Calculations with PBEsol (Quantum ESPRESSO 7.5) were used to establish which biaxial strain in the (0001) plane brings the strain normal to the plane of Cs2TiF6 (P-3m1) to 1.66 %, with a tolerance of 0.10 %. At -1.5, -0.75, +0.75 and +1.5 %, and at no other setting, runs could be performed.

The search begins at +1.5 %, where the result is −1.35 %.

The value obtained so far is too low. Since a crystal that is stretched in a plane usually gets thinner across it, the next run uses −0.75 %, which gives 0.82 %.

Next, −1.5 % is chosen as the available setting nearest to −1.62 %, where a straight line through the last two results meets the target. It gives 1.62 %.

This lies within the tolerance, so the search ends here.

All runs described above are listed below in the order in which they were made.

```
strain (%)  normal strain (%)
1.5                     −1.35
−0.75                    0.82
−1.5                     1.62
```